## Finding a crystal with a given effective hole mass among crystals that contain hydrogen

We had 11 crystals that contain hydrogen and wanted one with an effective hole mass of 0.721 mₑ, give or take 0.030 mₑ. Each candidate took its own PBE calculation in VASP, one after the other.

Here is the band gap for each candidate, as known from earlier calculations.

| candidate | structure | band gap (eV) |
|---|---|---|
| KPH2 | P2_1/m | 2.126 |
| AlTlH4 | C2/c | 1.199 |
| BaTiH2S2 | Pmm2 | 0.665 |
| LiH | rock salt | 2.973 |
| SnH5CI3N2 | Amm2 | 0.876 |
| CsTlHBr | P4mm | 1.819 |
| Ta2AgHO6 | R3 | 2.343 |
| YHSe | P-6m2 | 1.534 |
| Na3LiH4 | Pm-3m | 3.554 |
| Ba3CaH8 | Pm-3m | 0.613 |
| LiHS | Pmc2_1 | 3.518 |

Earlier work on crystals that contain hydrogen had shown that a larger band gap mostly meant a larger effective hole mass, so we chose accordingly.

We picked AlTlH4 to start with, and it came out at 0.507 mₑ.

The value was too low. Next came YHSe, a crystal with a larger band gap (1.534 eV), and it gave 0.215 mₑ.

Against the rule, YHSe ended up further from the target, a reminder that band gap was not everything. We carried on. To bring the value up, the next pick had a larger band gap. It was KPH2, whose band gap was 2.126 eV, and the result was 0.735 mₑ.

That result met the target, and we were done after three runs.